The aim is to find, among 14 crystals of space group R32, one with a mean nearest-neighbour distance of 2.93 Å to within 0.04 Å. Each candidate is calculated in turn with MACE-MPA-0 in MACE.

We start from the mean atomic mass of each candidate, already available and shown below.

| candidate | mean atomic mass (u) |
|---|---|
| SrTi3O6 | 33 |
| YTiAl2O6 | 29 |
| LaSc2BO6 | 34 |
| ZnSnO3 | 46 |
| BaHfTi2O6 | 51 |
| Au5Pd | 182 |
| LaLu2YO6 | 67 |
| LaSn2PbO6 | 68 |
| GaInTe3 | 113 |
| KLiTa2O6 | 50 |
| CrCoO3 | 32 |
| SrLa2SnO6 | 58 |
| Hg2GePbO6 | 78 |
| BaZrAl2O6 | 38 |

The choice is guided by earlier results for crystals of space group R32: where the mean atomic mass is higher, the mean nearest-neighbour distance is mostly larger as well.

1. The calculation for KLiTa2O6, the first candidate, yields a mean nearest-neighbour distance of 2.10 Å.
2. The value is short of the target, so we pick Au5Pd, whose mean atomic mass is higher at 182 u. The calculation gives 2.90 Å.

This crystal falls within the tolerance and is therefore the match. The search took two runs.